# Tuning the density of CdCuAgSiTe4 (I-4) through the biaxial strain in the (001) plane

To find the biaxial strain in the (001) plane at which CdCuAgSiTe4 (I-4) attains a density of 5.702 g/cm³, within 0.005 g/cm³, we performed a series of HSE06 calculations with VASP 6.6.1. Since runs are possible only at -0.8, 0, +0.8 and +1.6 %, the answer is restricted to these values.

The first calculation, at +1.6 %, gives 5.651 g/cm³.
It is known that stretching a crystal usually lowers its density. As the current result was too low, this pointed to 0 % as the next setting, and the run there gave 5.703 g/cm³.
This is close enough to the target of 5.702 g/cm³ to fall within the tolerance, which ended the search.
Interpolation between the existing runs indicates that exactly 5.702 g/cm³ corresponds to a setting of about +0.031 %.